Which of 11 crystals that contain tantalum has a density of states near the Fermi level of 0.509 states/eV per atom, to within 0.020 states/eV per atom? To find out, the density of states near the Fermi level is calculated for one candidate at a time with r2SCAN in VASP 6.6.1. Here are the candidates alongside their volume per atom, as found in earlier calculations.

| candidate | volume per atom (Å³) |
|---|---|
| TiTa2WSi4 (Pmm2) | 15.303 |
| TiTa2W2C5 (C2/m) | 10.676 |
| TaPd3 (Cu3Au type) | 15.347 |
| Ta2Cl (C2/m) | 18.007 |
| TaSiC2 (R3m) | 12.284 |
| TaNbWC3 (I4mm) | 10.941 |
| Ta2Al5Ru (P4/mmm) | 15.511 |
| TaRe2WP4 (Amm2) | 14.536 |
| TaAs (rock salt) | 18.015 |
| TiTa2Nb2Ru5 (P4/mmm) | 15.563 |
| ZrTaSi (Ima2) | 17.541 |

Earlier results for crystals that contain tantalum show that those with a larger volume per atom mostly have a higher density of states near the Fermi level as well, which helps to guide the choice.

We start with TaSiC2, which gives 0.361 states/eV per atom. To bring the value up, the next choice has a larger volume per atom: TaRe2WP4, at 14.536 Å³, giving 0.429 states/eV per atom. Joining the last two results with a straight line gives a volume per atom of about 17.185 Å³ for the target, and among the remaining crystals ZrTaSi (17.541 Å³) lies nearest. Its result is 0.512 states/eV per atom. This crystal is the one the search set out to find.